Search over strain along [100] under uniaxial stress for a target volume per atom of TaWMo2N2 (P2_1/m)

The aim was to find the strain along [100] under uniaxial stress at which the volume per atom of TaWMo2N2 (P2_1/m) reached 12.466 Å³, within 0.008 Å³. Each run was a SevenNet-0 calculation in SevenNet 0.13.0. Only -3, -1.5, 0, +1.5 and +3 % were available as settings for the runs.

The first run, at 0 %, gave 12.384 Å³.

The last value was too low. The next setting, +1.5 %, was taken from the side indicated by the fact that stretching a crystal usually gives it more volume, and the run gave 12.424 Å³.

A straight line through the last two runs reached the target at about +3.1 %. The nearest available setting was +3 %, which gave 12.462 Å³.

Since this lay within the tolerance, the search was complete.